At what strain along [001] under uniaxial stress does NaBr (rock salt) reach a volume per atom of 26.53 Å³, within 0.03 Å³? I addressed this with a series of WC calculations in Quantum ESPRESSO. Calculations can be carried out only at the following settings: -2, -1, 0, +1 and +2 %.

The initial calculation at 0 % resulted in 26.35 Å³. Given that stretching a crystal usually gives it more volume, and that the value so far was too low, the appropriate next setting was +2 %. At this setting I found 26.70 Å³. From a linear estimate through the last two points, the target should lie at roughly +1.0 %. I chose +1 % as the nearest available setting, which gave 26.52 Å³. With this value inside the tolerance, I stopped the search after three runs in total.